## Searching crystals that contain zinc for a chosen elastic constant C13

Among 12 crystals that contain zinc, we search for one whose elastic constant C13 equals 41 GPa to within 2 GPa. Each candidate is calculated in turn with PBE in SIESTA 5.4.2.

For each candidate, the table below lists the formation energy obtained in earlier calculations.

<table>
<tr><th>candidate</th><th>formation energy (eV/atom)</th></tr>
<tr><td>CaZnO2 (P-6m2)</td><td>-2.125</td></tr>
<tr><td>MgZnSe2 (R-3m)</td><td>-0.858</td></tr>
<tr><td>ZnCdO2 (R3m)</td><td>-1.310</td></tr>
<tr><td>La2ZnAu (P4/mmm)</td><td>-0.479</td></tr>
<tr><td>ZnHgSe2 (P3m1)</td><td>-0.450</td></tr>
<tr><td>ZnCuO2 (P4/mmm)</td><td>-0.731</td></tr>
<tr><td>Zn3Te2Se (P6_3mc)</td><td>-0.439</td></tr>
<tr><td>MgZnNF (P3m1)</td><td>-1.132</td></tr>
<tr><td>NaZnP (P4/nmm)</td><td>-0.444</td></tr>
<tr><td>ZnPbTeSe (P3m1)</td><td>-0.354</td></tr>
<tr><td>Zn2AsBr (R-3m)</td><td>-0.348</td></tr>
<tr><td>Ca4Li2ZnCd (R-3m)</td><td>-0.146</td></tr>
</table>

Earlier results give a useful pointer here: among crystals that contain zinc, those with a higher formation energy tend, in most cases, to have a lower elastic constant C13.

The search starts with Zn2AsBr, whose elastic constant C13 is found to be 38 GPa.

Since the value is too low, we move to a crystal with a lower formation energy, namely NaZnP at -0.444 eV/atom. Its result is 24 GPa.

Contrary to the expected tendency, NaZnP lies further from the target. The formation energy alone does not decide the outcome, and we continue. As the value is too low, the next candidate should have a lower formation energy. For MgZnSe2, with -0.858 eV/atom, the calculation gives 40 GPa.

This crystal is therefore the one being looked for, and the search stops.